Problem: at which strain along [001] under uniaxial stress does the mean nearest-neighbour distance of V3Ni2 (I4/mmm) reach 2.4870 Å, within 0.0010 Å? We answer this with calculations using r2SCAN in the unnamed plane-wave code. The allowed settings are -1, 0, +1 and +2 %, and no others.

Step 1: run at 0 %. The value is 2.5008 Å. That is too high. A single point does not show the trend. A run at -1 % gives 2.5081 Å. From the last two points, a straight line predicts the target at roughly +1.9 %. We choose +2 %, which is closest. The result is 2.4872 Å. The value matches the target within the tolerance. The search is complete after three runs.